My aim was a crystal with an ionisation energy of 5.813 eV, within 0.100 eV, chosen from 12 films with (100) faces. I calculated each candidate's ionisation energy in turn with HSE06 in VASP 6.6.1.

Here is the band gap of each candidate, as found in earlier calculations.

```
candidate	crystal structure	film	band gap (eV)
SrAlGaSe4(100)	P4/nbm	3.8 Å	3.4
Zn4BeTe2Se3(100)	Imm2	8.1 Å	2.6
SrAlGaS4(100)	P4/nbm	11.0 Å	4.0
Al2AsP(100)	Pmn2_1	5.9 Å	1.9
ScZrTaO6(100)	P4_2nm	9.6 Å	5.2
ScHfTaO6(100)	P4_2nm	9.6 Å	5.3
AlAgHg2S4(100)	I-42m	14.4 Å	2.0
Ba2Cu2O3(100)	C2/m	19.4 Å	3.2
ZnGeO3(100)	Pnma	10.1 Å	3.4
CdAg2SiTe4(100)	I-42m	9.4 Å	1.1
SrS3(100)	Aea2	13.5 Å	2.2
Zn2GaNO2(100)	Cmc2_1	14.4 Å	2.8
```

Among films with (100) faces, earlier results suggest that a larger band gap mostly goes with a higher ionisation energy. That gave me a way to choose.

The search opens with ScZrTaO6(100), whose ionisation energy turns out to be 8.797 eV. That is too high, so next comes a crystal with a smaller band gap: SrS3(100), with 2.2 eV. It gives 5.067 eV. A straight line through the last two results puts the target at a band gap of about 2.8 eV. Of the remaining candidates, Zn2GaNO2(100) comes nearest (2.8 eV), and it gives 6.300 eV. Fitting a straight line to the last two results suggests a band gap of about 2.6 eV. The nearest remaining candidate, Zn4BeTe2Se3(100) with 2.6 eV, gives 5.857 eV. That meets the target of 5.813 eV, so this crystal is the one.